**The minimum direct gap of Mg3ZnTe4 (P-43m) as a function of biaxial strain in the (111) plane: locating a target value**

At which biaxial strain in the (111) plane does Mg3ZnTe4 (P-43m) reach a minimum direct gap of 2.601 eV, within 0.030 eV? We determine this by HISS calculations with the unnamed plane-wave code. We took the crystal structures from an earlier relaxation with r2SCAN. No settings other than 0, +1.5, +3 and +4.5 % can be used for a run.

At +3 %, the first calculation gives 2.765 eV. The value is above the target. A single run does not show the direction, so we try +1.5 % next and obtain 2.943 eV. A straight line through the last two runs reaches the target at about +4.4 %. The nearest available setting is +4.5 %, which gives 2.599 eV. With this, the target of 2.601 eV is met within the tolerance, and the search stops.